The aim is to identify, among 10 crystals that contain sulfur, one whose minimum direct gap equals 5.235 eV within 0.080 eV. Each candidate is calculated separately in GPAW 26.7.0 using PBE0@PBE. All structures used here were previously relaxed with PBEsol.

The values of the mean atomic mass, known beforehand for all candidates, are given in the table below.

```
candidate          mean atomic mass (u)
MgPb2Se2S (Immm)                 104.78
Cd5SeS4 (Imm2)                    76.93
K2Hg3Pb2S8 (C2)                   90.06
MgS (zinc blende)                 28.18
CdHgS2 (P-4m2)                    94.28
K4SnS4 (P-43m)                    44.82
AgGaS2 (I-42d)                    60.43
Cd4TeSe2S (Pmm2)                  95.91
Y3AlCdS7 (P6_3)                   52.54
Mg3CdSeS3 (P3m1)                  45.06
```

For crystals that contain sulfur, previous results show a tendency for the minimum direct gap to be smaller where the mean atomic mass is higher. This is used to guide the search.

Calculated first, Mg3CdSeS3 gives a minimum direct gap of 3.850 eV.

Too low. The search turns to MgS, whose mean atomic mass of 28.18 u is lower, and finds 5.211 eV.

The result is within the tolerance, and the search ends with this crystal.